This entry follows a search among 12 films with (010) faces that contain sulfur for an ionisation energy of 5.9 eV, to within 0.1 eV. Each candidate was calculated in turn with PBE in VASP 6.6.1.

For reference, here is the band gap of every candidate, taken from previous calculations.

<table>
<tr><th>candidate</th><th>crystal structure</th><th>film</th><th>band gap (eV)</th></tr>
<tr><td>Zn4CdTeS4(010)</td><td>R3m</td><td>8.0 Å</td><td>1.7</td></tr>
<tr><td>Sn2Pb3S5(010)</td><td>C2/m</td><td>4.2 Å</td><td>1.6</td></tr>
<tr><td>CuSbS2(010)</td><td>Pnma</td><td>5.7 Å</td><td>0.8</td></tr>
<tr><td>Cs2Rb2Se3S3(010)</td><td>Cm</td><td>11.9 Å</td><td>1.1</td></tr>
<tr><td>GaCuSeS(010)</td><td>Cc</td><td>7.8 Å</td><td>1.2</td></tr>
<tr><td>In2Te2S(010)</td><td>Cm</td><td>8.5 Å</td><td>1.3</td></tr>
<tr><td>Zn2Cd3S5(010)</td><td>Cm</td><td>6.0 Å</td><td>1.9</td></tr>
<tr><td>Ge4SnTe4S(010)</td><td>Cm</td><td>6.3 Å</td><td>0.7</td></tr>
<tr><td>ScInS3(010)</td><td>Cm</td><td>3.8 Å</td><td>2.2</td></tr>
<tr><td>ZrTiS4(010)</td><td>P2_1/m</td><td>3.7 Å</td><td>1.4</td></tr>
<tr><td>K2TaAgS4(010)</td><td>Fddd</td><td>10.1 Å</td><td>1.7</td></tr>
<tr><td>Ag4GeCS6(010)</td><td>Cm</td><td>11.8 Å</td><td>0.7</td></tr>
</table>

Earlier results for films with (010) faces that contain sulfur show that those with a larger band gap mostly have a higher ionisation energy. This guides the choice of the next candidate. The first candidate is Ag4GeCS6(010), whose ionisation energy comes out at 5.5 eV. Since the value is too low, the next candidate should have a larger band gap. That is Cs2Rb2Se3S3(010), at 1.1 eV, and it yields 4.4 eV. Here Cs2Rb2Se3S3(010) moved the result away from the target, against expectation from the rule of thumb. The band gap alone does not settle it, and we go on. Since the value is too low, the next candidate should have a larger band gap. That is ScInS3(010), at 2.2 eV, and it yields 6.4 eV. Drawing a straight line through the two most recent results gives a band gap of roughly 1.9 eV. Among those left, Zn2Cd3S5(010) (1.9 eV) is nearest, and its result is 5.9 eV. The search is finished: this is the crystal that was sought, found after four runs.